We seek the biaxial strain in the (100) plane that brings the volume per atom of NiPdSiGe (Pmn2_1) to 14.437 Å³, within 0.006 Å³, using PET-OMat-S calculations in UPET 0.3.1. Only the settings -1, -0.5, 0, +0.5 and +1 % are available for calculation.

Starting at +1 %: 14.464 Å³. The value so far is too high. Since stretching a crystal usually gives it more volume, the next setting is 0 %, on the side this indicates. It gives 14.411 Å³. Estimate (straight line, last two runs): +0.49 %. Available setting closest to it: +0.5 %, with 14.438 Å³. The result lies within the tolerance around the target 14.437 Å³. The search stops after three runs.